At which pressure does the lattice parameter c of InCuO2 (P4mm) come to 3.2872 Å? The tolerance is 0.0100 Å. Runs are done with PBE in VASP 6.6.1. The available settings are 0, 2, 4 and 8 GPa. No others can be run.

Starting point: 4 GPa. Result: 3.0803 Å. Current value: too low. Since pressure usually shortens the lattice parameters, the search moves toward 0 GPa. The run at 0 GPa gives 3.2935 Å. This lies within the tolerance. The search ends.